Among 8 films with (010) faces, one with a band gap of 0.679 eV ± 0.070 eV is to be found. r2SCAN+rVV10 calculations in the unnamed plane-wave code are made for one candidate at a time.

From earlier calculations, the following values of mean nearest-neighbour distance are available for the candidates:

```
candidate,crystal structure,film,mean nearest-neighbour distance (Å)
Sn3PbO8(010),Cmmm,10.4 Å,2.034
ZrTi3O8(010),Cmmm,10.0 Å,1.909
Cu4Pd(010),I4/m,3.7 Å,2.475
ZrHfTiN3(010),Imm2,6.7 Å,2.152
MgVO3(010),Cmcm,5.1 Å,1.814
ScIn2Cu3O6(010),C2/m,4.9 Å,1.872
CoP2(010),P2_1/c,8.3 Å,2.158
HgP4(010),P2_1/c,10.4 Å,2.258
```

For films with (010) faces, earlier results indicate that the band gap is mostly smaller when the mean nearest-neighbour distance is larger. This trend was applied when selecting candidates.

First, Cu4Pd(010) is tried, giving 0.000 eV.

The value lies below the target, and a candidate with a smaller mean nearest-neighbour distance is taken: HgP4(010) (2.258 Å), which gives 0.687 eV.

With 0.687 eV, HgP4(010) lies within the tolerance, and the search ends after two runs.